Calculations with vdW-DF-cx in VASP are used, one candidate at a time, to find which of 10 crystals of three elements has a band gap of 1.3 eV to within 0.1 eV. Relaxed structures were taken from a prior step with rVV10. For all candidates, the known mean atomic mass is given in the following table.

| candidate | structure | mean atomic mass (u) |
|---|---|---|
| ZnWO4 | C2/c | 52.2 |
| Zr2SeS3 | P3m1 | 59.6 |
| HfMo3Te8 | Pm | 123.9 |
| ZnSn3O4 | P4mm | 60.7 |
| VSnTe4 | P2/m | 113.3 |
| ZrSeS | Cm | 67.4 |
| GeSnO2 | P4/nmm | 55.8 |
| Al4BiSb3 | I4mm | 85.3 |
| W3MoS8 | P-6m2 | 75.3 |
| Tl4BiSb3 | I4/mmm | 174.0 |

Within crystals of three elements, earlier results show that the band gap is mostly smaller where the mean atomic mass is higher. This tendency guides the selection.

A first calculation for Tl4BiSb3 yields 0.0 eV. To bring the value up, the next candidate is HfMo3Te8, whose mean atomic mass is lower at 123.9 u. The result is 0.0 eV. The result is too low, so the next candidate should have a lower mean atomic mass: ZrSeS, at 67.4 u, which gives 0.5 eV. Since the value is too low, a crystal with a lower mean atomic mass is chosen next. This is ZnWO4, with 52.2 u, and it gives 3.1 eV. Drawing a straight line through the last two results places the target near a mean atomic mass of 62.7 u. The closest remaining candidate is ZnSn3O4, with 60.7 u, which yields 1.3 eV. With this result inside the tolerance, the search among crystals ends after five runs.